The question was which of 12 crystals that contain magnesium has a maximum zone-centre phonon frequency without LO shift of 217.6 cm⁻¹, within 20.0 cm⁻¹. I calculated the maximum zone-centre phonon frequency without LO shift one candidate at a time with PBEsol in the unnamed plane-wave code. I have listed the mean nearest-neighbour distance for every candidate below, as known from earlier calculations.

```
candidate,mean nearest-neighbour distance (Å)
MgHfSi (P6_3/mmc),2.70
MgZn3S4 (P-43m),2.34
MgCdPb2As4 (I-4),2.64
ErMg (CsCl type),3.29
Mg4As2S (P-6m2),2.50
MgTi2PbO6 (Pmm2),1.92
MgAg2GeSe4 (I-4),2.47
MgCd3O4 (P3m1),2.10
NaMg2AlTe4 (I-42m),2.71
SrMgO2 (Cmcm),2.11
Mg5ZnSe6 (P4/mmm),2.68
Mg3Te2Se (I-4m2),2.69
```

Among crystals that contain magnesium, a larger mean nearest-neighbour distance has mostly gone with a lower maximum zone-centre phonon frequency without LO shift in earlier results. That steered which candidate I picked next. First up was SrMgO2, with a result of 662.7 cm⁻¹. Too high, so I picked ErMg, whose mean nearest-neighbour distance of 3.29 Å is larger. Its result was 206.7 cm⁻¹. Since this is within the tolerance, this crystal is the answer, found after two runs.